### A target mean nearest-neighbour distance among crystals that contain gallium

Search among 10 crystals that contain gallium for one with a mean nearest-neighbour distance of 2.08 Å, with a tolerance of 0.02 Å. The mean nearest-neighbour distance of each candidate is calculated in turn, with PET-OMat-S+D3(BJ) in UPET.

Already available for every candidate is the mean atomic mass, listed here.

```
candidate,structure,mean atomic mass (u)
GaSe,P6_3mc,74.3
AlGaIn2Sb3As,Amm2,95.8
LiGaS2,Pmn2_1,35.2
GaSbTeSe2,R3m,95.4
GaCuSeS,Cc,61.1
GaAlAs2,I-42d,61.6
NaGaSi2O6,C2/c,24.5
Ga2In3P5,C2,63.9
Al3GaTe2Se2,P3m1,70.5
AlGa4AsP4,Cm,50.5
```

Within crystals that contain gallium, earlier results mostly pair a higher mean atomic mass with a larger mean nearest-neighbour distance. The selection follows this. First candidate: GaSbTeSe2, with a mean nearest-neighbour distance of 2.74 Å. The result lies above the target, so the search moves to a lower mean atomic mass. LiGaS2, at 35.2 u, gives 2.24 Å. Above target, so the next pick is NaGaSi2O6, whose mean atomic mass, 24.5 u, is lower. Result: 1.73 Å. Search closed without a result. The target was 2.08 Å, and from the completed runs and the search rule the mean atomic mass needed falls between 24.5 u and 35.2 u. For the candidates still untried, every mean atomic mass lies outside that range. LiGaS2's result of 2.24 Å came closest.